**Which of the crystals that contain aluminium reaches a target maximum zone-centre phonon frequency without LO shift**

Among 9 crystals that contain aluminium, we look for a crystal whose maximum zone-centre phonon frequency without LO shift equals 426 cm⁻¹ within 10 cm⁻¹. Each candidate is calculated in turn with PBE+D3 in SIESTA.

We collect the bulk modulus of the candidates, taken from earlier calculations, in the following table.

| candidate | structure | bulk modulus (GPa) |
|---|---|---|
| AlGa2InSb4 | P3m1 | 47 |
| Al5As3P2 | R3m | 76 |
| AlAs | zinc blende | 70 |
| AlN | wurtzite | 194 |
| AlGaSbP | P3m1 | 63 |
| AlGaIn2Sb4 | Cm | 46 |
| Al2PN | R3m | 113 |
| Al2GaIn2Sb5 | R3m | 47 |
| AlGaSbAs | P3m1 | 58 |

The choice follows a trend from earlier results for crystals that contain aluminium: those with a higher bulk modulus mostly show a higher maximum zone-centre phonon frequency without LO shift.

1. The search begins with AlGaSbAs, which yields 324 cm⁻¹.
2. Since the result is too low, the next candidate has a higher bulk modulus. For AlAs (70 GPa), we obtain 359 cm⁻¹.
3. The straight line through the last two results meets the target at a bulk modulus of about 93 GPa, so Al5As3P2, with 76 GPa, comes next. It gives 454 cm⁻¹.

Search terminated without result. From the results so far and the search rule, the sought crystal should have a bulk modulus between 70 GPa and 76 GPa. None of the untried candidates falls in this interval. Closest value obtained: 454 cm⁻¹, for Al5As3P2.